The aim is to find the pressure at which the volume per atom of VMoN2 (P4/mmm) reaches 9.09 Å³, within 0.01 Å³. Calculations with LDA in VASP are used to answer this. At settings other than 0, 3, 6 and 9 GPa, no runs could be done.

At 9 GPa, the first calculation gives 8.89 Å³. Up to this point the value was too low. It is known that pressure lowers the volume per atom, so the search moved to 3 GPa and obtained 9.02 Å³.

A straight line through the last two runs reaches the target at about -0.2 GPa. The nearest available setting is 0 GPa, which gives 9.09 Å³. The difference from the target is within the tolerance, and the search was complete after three runs.